## Biaxial strain in the (001) plane needed to reach a target mean nearest-neighbour distance in Si4Sn (Cm)

For Si4Sn (Cm), the question is which biaxial strain in the (001) plane gives a mean nearest-neighbour distance of 2.3861 Å, within 0.0020 Å. Calculations with PBEsol, run in VASP, are used to answer it. Calculations are available only at the following settings: -2.4, -1.2, 0, +1.2 and +2.4 %.

At 0 %, the starting point, the result is 2.3933 Å. The value so far is too high. Since stretching a crystal usually moves its atoms apart, the next setting to try is -1.2 %, which gives 2.3853 Å. This meets the target within the tolerance, and the search stops after two runs.